The task was to identify, among 14 crystals that contain potassium, a crystal with an effective electron mass of 0.45 mₑ ± 0.04 mₑ. I calculated candidates one by one using mBJ in VASP 6.6.1. Structural relaxation was done separately, with PBE, before these runs. From earlier calculations I already have the band gap for every candidate, as shown in the following table.

| candidate | structure | band gap (eV) |
|---|---|---|
| KCa4AsO3 | P-6m2 | 3.080 |
| K2CuSb | Cmcm | 1.762 |
| RbKMg4As2S2 | C222 | 2.018 |
| KBiO3 | R-3 | 2.296 |
| KLiNb2O6 | R3 | 3.387 |
| KNbSe3 | R3m | 0.349 |
| KNbS3 | R3m | 0.812 |
| CsKF2 | R-3m | 8.041 |
| KLi6BiO6 | R-3m | 2.566 |
| KLiTaNbO6 | R3 | 3.469 |
| KLaTi2O6 | Amm2 | 3.018 |
| K2SiO3 | C2/c | 5.319 |
| KLi2AuO2 | I4mm | 4.004 |
| K3BiS4 | Cmc2_1 | 1.946 |

Earlier results for crystals that contain potassium link the two properties: a larger band gap mostly means a larger effective electron mass. I pick the candidate accordingly.

1. Starting candidate: KLiTaNbO6, result 1.12 mₑ.
2. To bring the value down, I picked KNbSe3, with a smaller band gap (0.349 eV), and got 0.43 mₑ.

This is the crystal the search was meant to find, and no further candidates need checking.